Using LDA (VWN) in FLEUR, we calculated the density of states near the Fermi level of one candidate at a time, looking among 10 crystals that contain nitrogen for a value of 0.612 states/eV per atom within 0.006 states/eV per atom. The structures used here had first been relaxed with a different method, rev-vdW-DF2.

For every candidate, the mean atomic mass had been known beforehand. The table below gave it.

```
candidate  structure  mean atomic mass (u)
BN           WC type                  12.4
ZnGeN2         P-6m2                  41.5
Al2PN          P-3m1                  24.7
BaSiN2         P-6m2                  48.4
Ga2PN          P-3m1                  46.1
B2PN           P-3m1                  16.7
In2PN          P-3m1                  68.7
B2SbN          P-3m1                  39.3
SiPbN2         P-6m2                  65.8
ZnSiN2         P-6m2                  30.4
```

Earlier data on crystals that contain nitrogen showed a higher mean atomic mass mostly paired with a higher density of states near the Fermi level. The next candidate was chosen with this in mind.

We began with ZnSiN2 and obtained 0.390 states/eV per atom. Since the value was below the target, the search moved to a higher mean atomic mass with SiPbN2, at 65.8 u, which gave 0.608 states/eV per atom. The search was finished after two runs: the value for SiPbN2 came to 0.608 states/eV per atom.